## Picking out one of the crystals of space group I-42d by its minimum direct gap

Using HSE06 in VASP 6.6.1, we calculate the minimum direct gap of 14 crystals of space group I-42d one at a time until one reaches 1.754 eV, within 0.060 eV. The structures come from an earlier relaxation with PBEsol.

The mean atomic mass is known for all candidates. The table collects it.

```
candidate  mean atomic mass (u)
AlAgS2                     49.7
TiS2                       37.3
SnS2                       60.9
GaAgTe2                   108.2
SnSe2                      92.2
AlCuTe2                    86.4
AlCuSe2                    62.1
ZnSnP2                     61.5
ZrS2                       51.8
Ga2SbP                     73.0
CuBTe2                     82.4
SnO2                       50.2
CuBS2                      34.6
CuBO2                      26.6
```

For crystals of space group I-42d, earlier results link a higher mean atomic mass to a smaller minimum direct gap in most cases. We let this steer the search. Our first choice, CuBO2, yields 3.095 eV. Too high. A higher mean atomic mass should help, so we try Ga2SbP (73.0 u) and get 1.733 eV. The result lies within the tolerance of the target, which makes this the crystal we seek.